Selection of crystals of space group Amm2 that contain germanium by shear modulus

The question was which of 10 crystals of space group Amm2 that contain germanium had a shear modulus of 152 GPa, within 4 GPa. It was answered by PBEsol calculations in the unnamed code, one candidate after another.

Before the search, the formation energy of each candidate was already known from earlier calculations:

| candidate | formation energy (eV/atom) |
|---|---|
| W2SiGe3 | -0.117 |
| Mo2SiGe3 | -0.315 |
| Ta2Si3Ge | -0.436 |
| TaWSi2Ge2 | -0.297 |
| MgTiGeO5 | -2.504 |
| Ti2Pd3WGe3 | -0.496 |
| La2SiGe | -0.812 |
| VWSi2Ge2 | -0.293 |
| WMoSi3Ge | -0.410 |
| Mo2Si3Ge | -0.495 |

Candidates were chosen using a trend seen in earlier results for crystals of space group Amm2 that contain germanium, where a higher formation energy mostly came with a higher shear modulus. La2SiGe was taken as the first candidate. Its shear modulus was 40 GPa. This was too low, so a crystal with a higher formation energy came next: W2SiGe3, with a formation energy of -0.117 eV/atom. It gave 159 GPa. From the last two results, a straight line pointed to a formation energy of about -0.158 eV/atom. The remaining crystal closest to this was VWSi2Ge2, with -0.293 eV/atom. Its result was 151 GPa. This crystal met the target of 152 GPa and was therefore the one sought.